This section concerns the pressure needed for the change in volume per atom of MgScSe2I (I-4m2) to reach -10.859 %, within a tolerance of 0.400 %. I ran r2SCAN calculations in GPAW 26.7.0 at successive settings. Calculations can be carried out only at the following settings: 1.5, 3, 4.5 and 6 GPa.

I started the search at 4.5 GPa, which gave -8.556 %.

With the result above the target and no direction yet known, I tried 6 GPa next, which gave -10.753 %. This meets the target: at 6 GPa the value is -10.753 %, reached after two runs.